Calculations with revTPSS in VASP are used to answer one question: at which shear strain between [001] and [100] does CaH2 (Pnma) reach a band gap of 3.496 eV, within 0.002 eV? The crystal structures were relaxed beforehand with PBE, a different method from the one used for these values. Only a fixed set of settings can be run: 0, +2.25, +4.5 and +6.75 %.

At 0 %, the starting point, the value comes out as 3.499 eV. The first setting tried was the outermost one available. The value it produced was too high. Only one direction is left open. The next run uses +2.25 % and returns 3.495 eV.

That value is near enough to the target, so we stop after two runs. An interpolation between the runs puts the exact value of 3.496 eV at about +1.69 %.